Which of these 13 crystals of three elements has a density of 5.891 g/cm³, within 0.200 g/cm³? To answer that, the candidates were calculated one at a time with rev-vdW-DF2 in VASP 6.6.1.

The table below gives the mean atomic mass of each candidate, which was known in advance.

```
candidate	structure	mean atomic mass (u)
Ga2Pb2S5	P-3m1	79
MoTeSe	P-3m1	101
WMoTe4	Pmn2_1	132
MgP2H8	P-3m1	9
Pb2SeS	P4mm	131
Cd3Sn5O8	P4mm	66
WSnSe4	P-6m2	103
Hf2SeS3	P3m1	89
AlB7N8	Imm2	13
ScB3N4	Imm2	17
MoSnSe4	P3m1	88
Sc3B5N8	Pmm2	19
SnPb5O8	P-1	92
```

Earlier results for crystals of three elements show that those with a higher mean atomic mass mostly have a higher density. That gives a sensible way to choose which candidate to try.

1. I started with WSnSe4, which gives 7.410 g/cm³.
2. That is too high, so the next candidate should have a lower mean atomic mass: Ga2Pb2S5, with a mean atomic mass of 79 u. It gives 6.029 g/cm³.

That is close enough to 5.891 g/cm³, so the search stops with this crystal.